The task is to find, among 12 crystals that contain lead, a crystal with a band gap of 2.426 eV. The tolerance is 0.100 eV. The calculations use TASK in VASP, one candidate at a time. Before these calculations, the structures were relaxed with another method. That method was r2SCAN. For every candidate, the mean atomic mass is known beforehand. The following table gives it.

```
candidate                  mean atomic mass (u)
Pb3TeSe2 (C2/c)                           151.2
ZrTiPb2O6 (P4/mmm)                         64.9
Ba2PdPbO4 (I4/mmm)                         81.5
Fe2PtPb (F-43m)                           128.5
Hf3PbO8 (Immm)                             72.6
Nb6PbO16 (Amm2)                            44.4
PbSe2 (I4/mcm)                            121.7
ZrSnPb2O6 (P4/mmm)                         72.0
PbTiO3 (P2_1/m)                            60.6
PbTiO3 (cubic perovskite)                  60.6
MgPb2Se2S (P3m1)                          104.8
MgCdPb2Sb4 (I-4)                          129.8
```

For crystals that contain lead, earlier results link mean atomic mass and band gap. When the mean atomic mass is higher, the band gap is mostly smaller. This guides the search. MgPb2Se2S is the first candidate. It gives a band gap of 1.316 eV. The value lies below the target. So the next candidate should have a lower mean atomic mass. We take Ba2PdPbO4, whose mean atomic mass is 81.5 u. The result is 0.000 eV. The result for Ba2PdPbO4 is further from the target than before. This runs against the rule of thumb. Other factors besides the mean atomic mass play a part. The search continues. Since the result is too low, the next candidate has a lower mean atomic mass. It is Nb6PbO16, whose mean atomic mass is 44.4 u. The calculation gives 2.535 eV. This result is too high. A crystal with a higher mean atomic mass is tried next. That is PbTiO3 (P2_1/m), with a mean atomic mass of 60.6 u. It gives 3.919 eV. The value for PbTiO3 (P2_1/m) went away from the target. This contradicts the rule of thumb. The mean atomic mass is only part of the picture. The search goes on from here. Since the result is too high, the next candidate has a higher mean atomic mass. It is Hf3PbO8, whose mean atomic mass is 72.6 u. The calculation gives 2.391 eV. With 2.391 eV, Hf3PbO8 lies within the tolerance. The search ends after five runs.